Finding a crystal with a set band gap among crystals that contain oxygen

The search covers 11 crystals that contain oxygen. Target: a band gap of 4.557 eV, within 0.100 eV. Each candidate is calculated in turn, with HSEsol in VASP. All crystal structures come from an earlier relaxation with PBEsol.

For every candidate, the mean atomic mass is already known:

```
candidate          mean atomic mass (u)
ZrWMoO8 (Cm)                       45.4
LuIn2BiO6 (P-3m1)                  71.0
ZrTiPb2O6 (I4/m)                   64.9
ScAlO3 (R3)                        24.0
Lu2GaInO6 (P-6m2)                  63.0
Y2AlGaO6 (P-6m2)                   37.1
ZnSnBi2O6 (R3)                     69.8
Sr2TiRuO6 (I4/m)                   42.0
AlGa3Ag4O8 (R-3m)                  49.7
Sr2TaAlO6 (C2/m)                   47.9
GeO2 (Fd-3m)                       34.9
```

The choice is guided by earlier results for crystals that contain oxygen. There, a higher mean atomic mass usually means a smaller band gap.

The opening candidate, LuIn2BiO6, yields 2.111 eV.

The result falls short of the target. So the search moves to a lower mean atomic mass, picking AlGa3Ag4O8 (49.7 u). The result is 2.221 eV.

The result is too low. Next is ScAlO3, with a lower mean atomic mass (24.0 u). It gives 6.259 eV.

A straight line through the last two results puts the target at a mean atomic mass of about 34.8 u. Of the remaining candidates, GeO2 comes nearest, at 34.9 u. It gives 4.891 eV.

By a linear estimate, the target lies near a mean atomic mass of 37.6 u. The next candidate is Y2AlGaO6 (37.1 u), the closest left. It gives 4.611 eV.

The result matches 4.557 eV. This crystal is the answer.